In this example we search for a value of the pressure. At that value, the volume per atom of Ge2C3 (R3m) should be 10.922 Å³, give or take 0.040 Å³. We use GFN1-xTB in tblite for every run. Only the following settings can be chosen for a run: 0, 2, 4, 6 and 8 GPa.

First we try 6 GPa. We obtain 10.747 Å³.
The current value is too low. Here the physics helps, since pressure lowers the volume per atom. The next setting is therefore 4 GPa. It gives 10.908 Å³.
This result is within the tolerance. No more runs are needed.